Finding the right biaxial strain in the (001) plane for a target minimum direct gap of Na2PtO3 (Fddd)

We want to find the biaxial strain in the (001) plane at which Na2PtO3 (Fddd) has a minimum direct gap of 1.666 eV, to within 0.002 eV. The calculations use PBE in Quantum ESPRESSO. Calculations can be done at -3, -2, -1 and 0 % and at no other settings.

We start at 0 % and get 1.562 eV. We started at the edge of the range and landed too low. From here the search can only go one way, so we try -1 %. This gives 1.632 eV.

Right direction, too small a step. Going on to -2 % gives 1.666 eV. That meets the target, so we stop after three runs.

The table below lists all the runs described above, in the order they were made.

| strain (%) | minimum direct gap (eV) |
|---|---|
| 0 | 1.562 |
| -1 | 1.632 |
| -2 | 1.666 |